We want to find, among 8 crystals of space group P3m1 that contain phosphorus, one whose Debye temperature is 343.4 K to within 5.0 K. Each candidate is calculated in turn with PBEsol in the unnamed plane-wave code. Earlier calculations already give the mean nearest-neighbour distance of each candidate, as listed in the table below.

```
candidate   mean nearest-neighbour distance (Å)
AlGa5As2P4                                 2.35
Ga3AsPN                                    2.18
AlIn5As2P4                                 2.43
Al3SbAsP                                   2.45
In6SbAs4P                                  2.63
Al4SbAs2P                                  2.46
TaWMoP3                                    2.46
Al2In4As5P                                 2.52
```

Among crystals of space group P3m1 that contain phosphorus, a larger mean nearest-neighbour distance has mostly gone together with a lower Debye temperature in earlier results. We use this to choose the next candidate.

Starting with Al2In4As5P, the Debye temperature is 278.3 K. Below target. The next choice is AlIn5As2P4, with a smaller mean nearest-neighbour distance of 2.43 Å. Its result is 280.8 K. Below target. A candidate with a smaller mean nearest-neighbour distance is taken: AlGa5As2P4, mean nearest-neighbour distance = 2.35 Å, giving 395.1 K. The search ends here without a match. Going by the results so far and the rule that guided the search, the crystal we are after should have a mean nearest-neighbour distance between 2.35 Å and 2.43 Å, but none of the candidates we have not yet tried falls in that range. The closest result came from AlGa5As2P4, at 395.1 K.